# Which of the crystals that contain potassium reaches the target band gap

We ask which of 14 crystals that contain potassium has a band gap of 1.042 eV, within 0.200 eV, and calculate the band gap one candidate at a time with PBEsol in FLEUR MaX-R8.1. A relaxation with r2SCAN precedes these calculations and fixes the structures.

Each candidate comes with a known mean atomic mass, listed below.

\begin{tabular}{lrr}
\hline
candidate & structure & mean atomic mass (u) \\
\hline
KTi2BiO6 & Fm-3m & 43.98 \\
K2O & antifluorite & 31.40 \\
Rb2KAsF6 & Fm-3m & 39.89 \\
K2NaAlF6 & Fm-3m & 24.22 \\
K2Mg2SbP & P4mm & 46.59 \\
CsKNb2O6 & R3m & 45.38 \\
KZn4As3 & P4/mmm & 65.67 \\
CsKNb2O6 & P4/mmm & 45.38 \\
K2PtCl4 & P4/mmm & 59.30 \\
CsKAu2 & P4/mmm & 141.49 \\
KIrS2 & P-3m1 & 73.86 \\
KYS2 & R-3m & 48.03 \\
K2LiScCl6 & Fm-3m & 34.28 \\
Cs3KAu4 & Im-3m & 153.21 \\
\hline
\end{tabular}

The search draws on earlier results for crystals that contain potassium, in which the band gap is mostly smaller where the mean atomic mass is higher. We begin with K2PtCl4, which gives 1.773 eV. Since the value lies above the target, we choose a higher mean atomic mass and calculate KIrS2 (73.86 u), which gives 1.165 eV. This crystal is the one the search looks for, so it ends here.